Finding the biaxial strain in the (110) plane that gives AlGaNi2 (P4/mmm) a desired strain normal to the plane

Using UPET with PET-MAD-S 1.6, we looked for the biaxial strain in the (110) plane at which AlGaNi2 (P4/mmm) attains a strain normal to the plane of 3.205 %, accepting results within 0.300 %. Runs are available at -2, -1, +1 and +2 % and at no other settings.

At -1 %, the starting point, the result is 1.670 %. The value so far is too low. Since a crystal that is stretched in a plane usually gets thinner across it, the next run moved to -2 %, which gave 3.345 %. That result lies within the tolerance, and no further runs were needed. The search took two runs in total.